The goal is an electron affinity of 0.74 eV for RbCl (CsCl type), within 0.01 eV. We vary the thickness of a film with (110) faces and calculate with LAK in VASP. The structures come from an earlier relaxation with PBEsol. Calculations are available only at 8.2, 11, 13.7 and 16.5 Å.

The search begins at 16.5 Å, with a result of 0.70 eV. The search began at an end of the available settings. That result falls short of the target. The next candidate is 13.7 Å, on the only side left. It yields 0.72 eV.

The change was in the right direction but too small. We go further, to 11 Å, and obtain 0.74 eV. The target is reached within the tolerance. In total, three runs were made.

Below, the runs appear in the order in which they were carried out.

```
thickness (Å)  electron affinity (eV)
16.5                             0.70
13.7                             0.72
11                               0.74
```